Which of 13 crystals of three elements has a band gap of 0.4 eV, within 0.1 eV? Candidates were calculated one at a time using LAK in VASP. Structural relaxation had been done separately, with r2SCAN. The mean atomic mass was known for each candidate in advance:

| candidate | structure | mean atomic mass (u) |
|---|---|---|
| NiPt2Rh | P3m1 | 137.9 |
| In6BSb7 | R3 | 110.9 |
| ZnCu2O4 | spinel | 36.6 |
| Na4SeS | P4/mmm | 33.8 |
| MgSiN2 | Pna2_1 | 20.1 |
| Ni2SnBi | P-3m1 | 111.3 |
| ScTiN2 | R-3m | 30.2 |
| Al4GaIr5 | P4/mmm | 113.9 |
| La3AlO6 | Amm2 | 54.0 |
| In2Ni3Sb2 | C2/m | 92.7 |
| Sc4AlN5 | Immm | 27.7 |
| BaCaO2 | P-6m2 | 52.4 |
| ZrHfS4 | R-3m | 66.3 |

The candidates were ordered using a trend found in earlier results for crystals of three elements: those with a higher mean atomic mass mostly had a smaller band gap.

The search started with La3AlO6, which gave 3.6 eV.

With the result too high, the search moved to a higher mean atomic mass: NiPt2Rh (137.9 u), which gave 0.0 eV.

Too low. The next candidate, Al4GaIr5, had a lower mean atomic mass (113.9 u) and gave 0.0 eV.

The value was below the target. In6BSb7 followed, with a lower mean atomic mass of 110.9 u, and yielded 0.4 eV.

The result met the target of 0.4 eV within the tolerance, so this was the crystal being sought.